Our task is to find, among 11 crystals that contain zinc, a crystal whose effective hole mass equals 0.180 mₑ within 0.010 mₑ. Calculations with r2SCAN in the unnamed plane-wave code are carried out for one candidate at a time.

The band gap of each candidate is known from earlier calculations and is listed in the following table.

| candidate | band gap (eV) |
|---|---|
| ZnCd2Te3 (Imm2) | 1.28 |
| Zn2Ge2SbP3 (C2) | 1.01 |
| BaZnSeO (Pm) | 1.34 |
| TiZnN2 (P3m1) | 1.35 |
| ZnCdSn2As2P2 (P1) | 0.53 |
| ZnInAsSe (R3m) | 0.61 |
| Mg3Zn2CdSe3S3 (P31m) | 2.37 |
| ZnGeAsP (P-4) | 1.22 |
| ZnSnAsP (I2_12_12_1) | 0.75 |
| ZnCd2Te3 (Cmc2_1) | 1.37 |
| MgZn2Se3 (Pmm2) | 2.21 |

Since earlier results for crystals that contain zinc show that a larger band gap mostly accompanies a larger effective hole mass, we let the band gap guide the choice. The search starts at Mg3Zn2CdSe3S3, whose calculated effective hole mass is 0.404 mₑ. As the result is too high, we proceed to ZnCd2Te3 (Cmc2_1), whose band gap of 1.37 eV is smaller. The calculation gives 0.259 mₑ. The last two results suggest, on a straight line, a band gap of about 0.83 eV. We therefore calculate ZnSnAsP, whose band gap of 0.75 eV is the closest remaining, and obtain 0.124 mₑ. A straight line through the last two results puts the target at a band gap of about 1.01 eV. Of the remaining candidates, Zn2Ge2SbP3 comes nearest (1.01 eV), and it gives 0.184 mₑ. The value is within the tolerance of the target, and this crystal is the one sought.